The objective was a mean nearest-neighbour distance of 3.03 Å (tolerance 0.01 Å) for Zr3Sn (Fm-3m), adjusted through the strain along [111] under uniaxial stress. Runs were done in SevenNet with SevenNet-0. The calculations could be set up at 0, +1.5, +3 and +4.5 % and at no other settings.

Run one was done at 0 % and gave 3.08 Å. The search started from an end setting, where the value was found to be too high. This left settings on one side only. +1.5 % followed and yielded 3.06 Å. The result moved toward the target without reaching it. The search continued to +3 %, which gave 3.05 Å. The last step went the right way but not far enough, so the next run was at +4.5 %. It gave 3.03 Å. This satisfied the target value, 3.03 Å, within the tolerance. The search was stopped after four runs.